**A screen of crystals that contain bismuth by elastic constant C44**

Among 11 crystals that contain bismuth, the search looks for one with an elastic constant C44 of 22.0 GPa (within 2.0 GPa). Each candidate is calculated separately with SevenNet-l3i5 in SevenNet 0.13.0.

The table below lists the formation energy of each candidate, taken from earlier calculations.

```
candidate            formation energy (eV/atom)
YGaRu3Bi (P-6m2)                        -0.0823
NaHf2BiO6 (Fm-3m)                       -2.5253
ZnBi2O6 (P4_2/mnm)                      -0.9217
Ti6BiSb (P-6m2)                         -0.2574
TiAlBi2O6 (P4/mmm)                      -1.9809
FeRu2Bi (Heusler)                        0.3372
NbCu2BiO6 (R-3)                         -1.3085
CuAuSnBi (P3m1)                         -0.0559
CaMg2Bi2 (P-3m1)                        -0.5211
Na2LiBiO4 (P-6m2)                       -1.1082
Na2Ca6BiSbO12 (R-3)                     -2.2596
```

Within crystals that contain bismuth, previous results show an opposite trend between the two properties: as the formation energy increases, the elastic constant C44 mostly decreases. The next candidate is chosen with this in mind.

1. The search starts with Na2Ca6BiSbO12, whose elastic constant C44 turns out to be 49.3 GPa.
2. The last result is too high, so a crystal with a higher formation energy is next: ZnBi2O6, whose formation energy is -0.9217 eV/atom. It gives 42.8 GPa.
3. That is above the target. The next candidate therefore has a higher formation energy: CuAuSnBi, at -0.0559 eV/atom, which gives 20.6 GPa.

It matches the target of 22.0 GPa, so the search ends here.